This part of the report searches for the biaxial strain in the (0001) plane that gives ZrTi2N3 (P-3m1) a volume per atom of 10.792 Å³, within 0.040 Å³, based on calculations with PET-MAD-S 1.6 in UPET. Only the settings -3, -1.5, 0, +1.5 and +3 % were available for the runs.

Starting at 0 %, the calculation returns 10.407 Å³. Physics gives a clear hint here: stretching a crystal usually gives it more volume. With the value too low, the next setting to try was +3 %, and it produced 10.782 Å³. That is within the tolerance, so this run concluded the search.